Searching crystals that contain lutetium for a wanted formation energy

The question is which of 10 crystals that contain lutetium has a formation energy of -1.89 eV/atom, to within 0.05 eV/atom. To answer it, we calculate the formation energy candidate by candidate, using PBE+D3(BJ) in CP2K 2026.2.

From earlier calculations we already know the mean nearest-neighbour distance of each candidate. Here they are:

```
candidate  structure  mean nearest-neighbour distance (Å)
Lu2AlGaO6       C2/m                                 1.99
LuAl2GaO6         R3                                 1.94
Lu4MgHgS8      F-43m                                 2.56
KLuSn2O6      P4/mmm                                 2.18
CsLuS2O8        C2/m                                 1.70
Lu2HgS4       spinel                                 2.59
NaLuBiI       P4/mmm                                 3.08
CsLuC2O6        C2/c                                 1.56
Lu2MgS4       spinel                                 2.53
LaLuO3          P3m1                                 2.29
```

Earlier results tell us something useful about crystals that contain lutetium: when the mean nearest-neighbour distance is larger, the formation energy is mostly higher as well. This guides which candidate we pick. We start with Lu2MgS4. Its formation energy comes out as -2.03 eV/atom. To bring the value up, we go to a crystal with a larger mean nearest-neighbour distance: Lu2HgS4, at 2.59 Å. This gives -1.68 eV/atom. Since the result is too high, the next candidate should have a smaller mean nearest-neighbour distance. We take Lu4MgHgS8 (2.56 Å) and get -1.86 eV/atom. This is the one we were after, with the target of -1.89 eV/atom met, and the search ends after three runs.